Search for the strain along [001] under uniaxial stress that gives W5Mo2C7 (Cm) a target volume per atom

The question is at which strain along [001] under uniaxial stress the volume per atom of W5Mo2C7 (Cm) reaches 10.67 Å³, within 0.01 Å³. Calculations with PBE in the unnamed plane-wave code answer it. Only the settings 0, +1.2, +2.4 and +3.6 % are available for runs.

The first setting is +1.2 %. It yields 10.56 Å³.

Status: the value is too low. Known relation: stretching a crystal usually gives it more volume. Next setting: +2.4 %. Result: 10.64 Å³.

The target is still ahead in the same direction. The run at +3.6 % gives 10.71 Å³.

The search ends without a match. The target, 10.67 Å³, falls between the results for +2.4 % and +3.6 %. These two settings are adjacent. Neither lies within the tolerance. The best result is 10.64 Å³, obtained with +2.4 %. Interpolating linearly gives about +2.9 %.